Selecting from crystals that contain sodium by electronic permittivity

Among 8 crystals that contain sodium, the aim is an electronic permittivity of 2.49 within 0.06. Candidates are calculated one after another with PBE+D3(BJ) in Quantum ESPRESSO.

Earlier calculations give the following values of band gap for the candidates.

\begin{tabular}{lrr}
\hline
candidate & structure & band gap (eV) \\
\hline
NaI & P6\_3/mmc & 3.6 \\
NaI & rock salt & 3.8 \\
NaCl & rock salt & 5.2 \\
NaI & Cmmm & 2.5 \\
NaH & rock salt & 3.9 \\
NaF & rock salt & 6.3 \\
Na2MgF4 & I4/mmm & 5.9 \\
NaHO & P2\_1/m & 3.4 \\
\hline
\end{tabular}

Guiding the choice is a trend seen in earlier results for crystals that contain sodium: a larger band gap mostly goes with a lower electronic permittivity.

For NaI (Cmmm), the first candidate, the result is 3.56. This is too high, so a crystal with a larger band gap comes next: NaCl, whose band gap is 5.2 eV. It gives 2.53. With this crystal found, the search is complete after two runs.